At what pressure does the lattice parameter c of AlB2N3 (Cm) reach 3.10 Å, within 0.01 Å? To be settled by rev-vdW-DF2 calculations in VASP. We are restricted to 0, 3, 6 and 12 GPa. Any other setting cannot be run.

Starting at 0 GPa gives 3.19 Å.

As the value is too high and pressure usually shortens the lattice parameters, the search moves to 3 GPa. This gives 3.15 Å.

A straight line through the last two runs reaches the target at about 6.7 GPa. Nearest available setting is 6 GPa, which gives 3.12 Å.

Moving on in the same direction to 12 GPa, since the last step fell short, gives 3.06 Å.

Result: no setting found. 6 GPa and 12 GPa bracket the target of 3.10 Å but both miss it by more than the tolerance, and no setting lies between them. Best is 6 GPa (3.12 Å). Linear estimate for the target: about 8.0 GPa.